## Screening crystals that contain bismuth by maximum zone-centre phonon frequency without LO shift

Which of 13 crystals that contain bismuth has a maximum zone-centre phonon frequency without LO shift of 758.30 cm⁻¹, to within 20.00 cm⁻¹? The maximum zone-centre phonon frequency without LO shift is calculated for one candidate at a time, with WC in SIESTA 5.4.2. The following table gives the volume per atom for each candidate, as found in earlier calculations.

| candidate | structure | volume per atom (Å³) |
|---|---|---|
| Ba2BiSbO6 | R-3 | 15.9 |
| Bi2SeO2 | I4/mmm | 18.8 |
| Na6BiP | P-6m2 | 27.3 |
| K2ZnCdBi2 | P-6m2 | 34.2 |
| BiVO4 | P-4m2 | 11.7 |
| AlFeBi2O6 | R3 | 11.7 |
| Cs2AuBiBr6 | P4/mmm | 36.3 |
| RhBi | NiAs type | 21.3 |
| BiSbAs2O10 | P-1 | 14.3 |
| Ag3Bi | Cu3Au type | 20.0 |
| BaInBi | P6_3/mmc | 36.7 |
| SnBiF | P-6m2 | 21.7 |
| Si3Bi4 | P-43m | 31.1 |

Previous work on crystals that contain bismuth shows that a larger volume per atom mostly comes with a lower maximum zone-centre phonon frequency without LO shift, which gives us a sensible order in which to try the candidates. First, Cs2AuBiBr6 is calculated, giving a maximum zone-centre phonon frequency without LO shift of 162.74 cm⁻¹. Too low. A smaller volume per atom should help, so BiSbAs2O10 is next, with a volume per atom of 14.3 Å³. It gives 769.41 cm⁻¹. This crystal meets the requirement, so no further candidates need to be checked.